At what pressure does the band gap of SrTi2PbO6 (P4mm) reach 1.50 eV, within 0.01 eV? We answer this with PBE calculations in CP2K. Runs are limited to 0, 2.5, 5 and 7.5 GPa, and no intermediate settings are available.

The first run, at 0 GPa, gives 1.58 eV. At the extreme setting used first, the value was too high. Settings on one side are therefore the only ones left, and 5 GPa was tried next. It gave 1.46 eV. A straight line through the last two runs reaches the target at about 3.3 GPa. The nearest available setting is 2.5 GPa, which gives 1.50 eV. The target value is thus reached within the tolerance, and the search ends at this point.